The target is a bulk modulus of 60.6 GPa (within 0.4 GPa) for LaPb3 (Cu3Au type). Calculations with PBEsol in VASP 6.6.1 locate the required share of Pb replaced by Sn. Runs are available at 0, 33.3, 66.7 and 100 % and at no intermediate values.

We start at 0 % and obtain 55.2 GPa. Starting from the outermost setting produced a result that was too low. This leaves one side of the range, and 33.3 % is tried next, giving 57.6 GPa. Next comes 66.7 %, the setting closest to the linear estimate of about 75 %. It gives 60.4 GPa. This lies within the tolerance of the target, so the search ends after three runs.

In order of execution, the calculations discussed above are as follows.

```
share replaced (%)  bulk modulus (GPa)
0                                 55.2
33.3                              57.6
66.7                              60.4
```